Using PBEsol in VASP, we search for the share of Si replaced by As that gives NiPt3Si4 (Pm) a distance to the site's neighbours of 2.6225 Å, within 0.0010 Å. The settings available for the runs were 0, 6.25, 12.5 and 25 %, and no others.

We start at 0 %, which gives 2.5549 Å. Because the starting setting was already at the edge of the range, a result that is too low leaves the search with only one direction to move in. Trying 6.25 % next gives 2.6226 Å. The result is within the tolerance, so the search is complete after two runs in total. Between the runs, an interpolation gives about 6.24 % for exactly 2.6225 Å.